# Biaxial strain in the (0001) plane and the band gap of LiScS2 (R-3m)

Search for the biaxial strain in the (0001) plane that brings the band gap of LiScS2 (R-3m) to 2.06 eV, within 0.02 eV. The values are calculated with HSE06 in the unnamed code. The crystal structures were relaxed beforehand with a different method, PBEsol. Runs can be made only at -3, -2, -1 and 0 %. Settings in between cannot be run.

The first run is at 0 %. It gives 2.42 eV.
A value that is too high at an end setting leaves one direction open. The search takes that direction. −1 % gives 2.31 eV.
A straight line through the last two runs reaches the target at about −3.3 %. The nearest available setting is −3 %. It gives 2.06 eV.
The result is close enough to the target 2.06 eV. No further run is needed.